Task: determine the pressure for which the volume per atom of AlAgO2 (P6_3/mmc) equals 10.840 Å³ to within 0.020 Å³, using PBEsol calculations in VASP 6.6.1. The runs are restricted to 0, 2, 4 and 8 GPa, and no other settings are available.

At 0 GPa the result is 10.952 Å³.

The current result is too high. Given that pressure lowers the volume per atom, 4 GPa is the sensible next choice, and it yields 10.707 Å³.

A linear estimate from the last two runs puts the target near 1.8 GPa. We take the closest setting, 2 GPa, and obtain 10.826 Å³.

This falls within the tolerance, which ends the search.

All the runs mentioned so far are given in the table below, in the order of calculation.

```
pressure (GPa)  volume per atom (Å³)
0                             10.952
4                             10.707
2                             10.826
```